Calculations with PBE+D3(BJ), performed in the unnamed code, are used to find the biaxial strain in the (001) plane that brings the maximum zone-centre phonon frequency without LO shift of Sb2S3 (C2/m) to 319.71 cm⁻¹ within 0.70 cm⁻¹. Runs are possible at -3, -1.5, 0, +1.5 and +3 % only, and no other settings were considered.

Starting at 0 %, the calculation yields 316.35 cm⁻¹. As the value is too low and one run gives no indication of the direction to take, the calculation is repeated at -1.5 %, yielding 320.02 cm⁻¹. The value of 320.02 cm⁻¹ at -1.5 % lies within the tolerance, so the search is concluded after two runs. Interpolating between the results, a value of exactly 319.71 cm⁻¹ corresponds to a setting of approximately -1.37 %.